Calculations with PBE, performed with Quantum ESPRESSO, are used to establish at which biaxial strain in the (0001) plane the mean nearest-neighbour distance of HgCdSe2 (P3m1) comes to 2.688 Å within 0.001 Å. The settings open to calculation are restricted to -1, -0.5, 0, +0.5 and +1 %.

At 0 %, the first run yields 2.697 Å. Because the current result is too high and stretching a crystal usually moves its atoms apart, the search proceeds to -1 %. The value found there is 2.686 Å. Since the target falls between the values obtained at -1 % and 0 %, a run at -0.5 %, which lies between these settings, follows. The result is 2.692 Å. No setting meets the tolerance. The settings -1 % and -0.5 % are neighbours, and their results enclose the target of 2.688 Å without either coming close enough. Of the two, -1 % comes closest, giving 2.686 Å. Interpolating linearly between them, the target would be reached at about -0.83 %.